**Identifying a crystal with a given band gap among crystals of space group Immm**

Which of 12 crystals of space group Immm has a band gap of 1.9 eV, within 0.1 eV? The band gap is calculated for one candidate at a time with PBE in GPAW 26.7.0. The calculations start from structures that had been relaxed with PBEsol.

As a guide, the known values of the mean atomic mass are listed below for each candidate.

| candidate | mean atomic mass (u) |
|---|---|
| YSc2In2N5 | 47.85 |
| Si3SnO8 | 27.58 |
| CoW2B2 | 89.65 |
| Hf2TiNb2N5 | 66.07 |
| SiGeSn2O8 | 38.84 |
| Au5Br2Cl3 | 125.10 |
| Y2Al3N5 | 32.88 |
| TiTa2C3 | 74.30 |
| Si2GeSnO8 | 31.29 |
| K2TiO3 | 29.01 |
| MgZnCd2F8 | 38.87 |
| PtRu3 | 124.57 |

The choice of the next candidate follows a tendency seen in earlier results for crystals of space group Immm, where a higher mean atomic mass mostly goes with a smaller band gap.

A first calculation for TiTa2C3 yields 0.0 eV. Since the result is too low, the next candidate should have a lower mean atomic mass. We choose K2TiO3, with 29.01 u, and obtain 0.9 eV. The value falls short of the target, so we turn to a lower mean atomic mass and calculate Si3SnO8 (27.58 u), which yields 3.3 eV. The search ends here without a match for the target of 1.9 eV. The results obtained so far, read alongside the guiding rule, indicate that the wanted crystal should have a mean atomic mass between 27.58 u and 29.01 u. No candidate that remains untried has a mean atomic mass in this interval. Of the crystals computed, K2TiO3 came closest, with a value of 0.9 eV.